The aim here is to find, among 9 crystals of space group P6_3mc, one with a maximum zone-centre phonon frequency without LO shift of 266.72 cm⁻¹ to within 30.00 cm⁻¹. Each candidate gets its own PBEsol calculation in GPAW, one after the other.

We already have the volume per atom for all candidates from earlier work, as follows.

```
candidate,volume per atom (Å³)
CsSnAs,34.8
NbSiC2,12.2
CaAlPO,17.3
KHgAs,32.7
GeC,12.0
NbBC2,10.0
ZnHgS2,22.2
Zn2SeS,20.7
TaInC2,15.0
```

Among crystals of space group P6_3mc, a larger volume per atom has mostly gone with a lower maximum zone-centre phonon frequency without LO shift in earlier results, so that is our guide here. Our first calculation, for NbSiC2, gives 712.12 cm⁻¹. The value is too high, so we went for ZnHgS2, which has a larger volume per atom of 22.2 Å³. It gives 331.76 cm⁻¹. The result is above the target, so the next pick has a larger volume per atom. That is KHgAs, with 32.7 Å³, and it gives 146.43 cm⁻¹. We are stopping the search at this point. Based on what we have computed and on the rule we followed, the wanted volume per atom lies somewhere between 22.2 Å³ and 32.7 Å³. None of the candidates still untried sits in that interval. For the record, ZnHgS2's value of 331.76 cm⁻¹ was the closest we got.